Finding the strain along [11-20] under uniaxial stress that gives ScAlN2 (R-3m) a chosen mean nearest-neighbour distance

For ScAlN2 (R-3m), the mean nearest-neighbour distance depends on the strain along [11-20] under uniaxial stress. The search seeks a mean nearest-neighbour distance of 2.090 Å, within 0.002 Å. The calculations use VASP 6.6.1 with r2SCAN. Calculations are available only at 0, +1, +2 and +3 %.

The search starts at 0 %. This gives 2.116 Å. A result that is too high at an extreme setting leaves settings on one side only. The search therefore continued with +1 %. This run gave 2.103 Å. By a linear estimate, the target lies at about +2.0 %. The run is made at +2 %, the nearest possible setting. It yields 2.090 Å. The value is within the tolerance of the target, so the search stopped.